Which of the crystals that contain aluminium reaches the wanted minimum direct gap

The aim here is to find which of 8 crystals that contain aluminium has a minimum direct gap of 1.579 eV within 0.060 eV, calculating the minimum direct gap with r2SCAN in GPAW 26.7.0 for one candidate at a time.

Previous calculations supply the formation energy for all candidates, listed in the table that follows.

```json
[
  {"candidate": "Sc4AlN5", "structure": "I4/m", "formation energy (eV/atom)": -1.9535},
  {"candidate": "MgAl2Se4", "structure": "spinel", "formation energy (eV/atom)": -1.1171},
  {"candidate": "YScAlN3", "structure": "C2/m", "formation energy (eV/atom)": -1.6668},
  {"candidate": "AlInBAs3", "structure": "Cm", "formation energy (eV/atom)": -0.2149},
  {"candidate": "ScAlN2", "structure": "P4/nmm", "formation energy (eV/atom)": -1.6983},
  {"candidate": "AlIn4As4P", "structure": "Cm", "formation energy (eV/atom)": -0.4397},
  {"candidate": "ScAlCu2O4", "structure": "C2/m", "formation energy (eV/atom)": -2.3670},
  {"candidate": "Sc2AlN3", "structure": "C2/m", "formation energy (eV/atom)": -1.8291}
]
```

Since earlier results for crystals that contain aluminium mostly pair a higher formation energy with a smaller minimum direct gap, candidates were chosen with this in mind. The first calculation, for ScAlN2, gives a minimum direct gap of 0.661 eV. The value is too low, which points to a crystal with a lower formation energy, and ScAlCu2O4, whose formation energy is -2.3670 eV/atom, yields 2.337 eV. A straight line through the last two results puts the target at a formation energy of about -2.0646 eV/atom. Of the candidates left, Sc4AlN5 comes nearest, at -1.9535 eV/atom, and it gives 1.562 eV. This is the crystal the search was looking for, so no further candidates were examined.